Which of 11 crystals of space group P-3m1 has a density of 8.45 g/cm³, to within 0.40 g/cm³? We calculate the density for one candidate at a time, using PET-OMAD-S in UPET.

Before we start, here is the mean atomic mass of each candidate, which is known in advance.

```
candidate   mean atomic mass (u)
Zn2CdSb2                      97
CaMg2As2                      48
HfTi2C2N                      52
CaMg2Sb2                      66
Hf2TaC2N                      96
GeSn2Se3                      91
Hg3SeS2                      124
Y3C2I                         70
TiNb3Al2C2                    51
CaMg2Bi2                     101
Ta3WN4                        98
```

A helpful pattern from earlier results on crystals of space group P-3m1 is that a higher mean atomic mass usually comes with a higher density. We follow it when choosing. First, Hf2TaC2N: the calculation gives 13.87 g/cm³. Since the value is too high, we look for a lower mean atomic mass. HfTi2C2N has 52 u, and its result is 8.25 g/cm³. This lies within the tolerance, so we have found our crystal after two runs.